This search looks for the pressure at which N (C2/c) has a change in volume per atom of −36.61 %, within 0.80 %. Each run uses rVV10 in the unnamed code. Runs are available only at 2, 4, 6 and 8 GPa.

At 4 GPa, the first run gives −28.24 %. This lies above the target. A single run cannot show the trend, so the next run is at 6 GPa. The result is −33.00 %. A straight line through the last two runs reaches the target at about 7.5 GPa. The nearest available setting is 8 GPa. It gives −36.45 %. The search finished after three runs. The last result is within the tolerance.